### Crystals of space group P3m1: screening by maximum zone-centre phonon frequency without LO shift

Among 12 crystals of space group P3m1, one with a maximum zone-centre phonon frequency without LO shift of 606.37 cm⁻¹ within 20.00 cm⁻¹ is sought. r2SCAN calculations in VASP treat one candidate at a time.

Known mean nearest-neighbour distance of the candidates, from earlier calculations:

| candidate | mean nearest-neighbour distance (Å) |
|---|---|
| MgHgSe2 | 2.61 |
| HfTaC | 2.22 |
| Hg4TeSe2S | 2.66 |
| AlGa3Sb4 | 2.66 |
| Al2InBi3 | 2.79 |
| GaBPN | 1.78 |
| AlCuAg | 2.61 |
| Al2GaSb2As | 2.56 |
| ScIn3N4 | 2.14 |
| Al3As2P | 2.41 |
| MgSiP2 | 2.27 |
| Cd3SnTeSe3 | 2.73 |

Among crystals of space group P3m1, a larger mean nearest-neighbour distance has mostly gone with a lower maximum zone-centre phonon frequency without LO shift in earlier results. The choice of the next candidate relies on this, within crystals of space group P3m1 only.

1. Al2GaSb2As comes first and gives 358.36 cm⁻¹.
2. The result falls short of the target. Next is HfTaC, whose mean nearest-neighbour distance is smaller at 2.22 Å, and it gives 600.16 cm⁻¹.

The value lies within the tolerance, so this crystal is the answer to the search.